### The entropy at 298 K of SrCl2 (fluorite) as a function of pressure

The aim was to find the pressure at which the entropy at 298 K of SrCl2 (fluorite) came to 36.5 J/(K·mol of atoms), within 0.1 J/(K·mol of atoms). The runs used PBEsol in Quantum ESPRESSO. Only a fixed set of settings was available for the simulations: 0, 0.5, 1 and 1.5 GPa.

A first calculation at 0.5 GPa yielded 37.5 J/(K·mol of atoms).

The first value was too high. Without knowing which way to move, we ran a second calculation at 1.5 GPa, which gave 36.5 J/(K·mol of atoms).

This result fell within the tolerance, so no further runs were needed. In all, the search took two runs.